The density of WMoTe2Se2 (P3m1) should come to 9.211 g/cm³ (tolerance 0.030 g/cm³). The pressure is varied, and each setting is calculated with PBE+D3(BJ) in VASP 6.6.1. The available settings are 0, 1.5, 3 and 4.5 GPa, and no others can be run.

Beginning with 4.5 GPa, the value comes out at 9.389 g/cm³. Current value too high. As pressure raises the density, 1.5 GPa is the setting to try now. It gives 9.012 g/cm³.

The last two runs, joined by a straight line, put the target near 3.1 GPa. Next is 3 GPa, the nearest available, with 9.213 g/cm³. That is within the tolerance of the target, so the search stops here.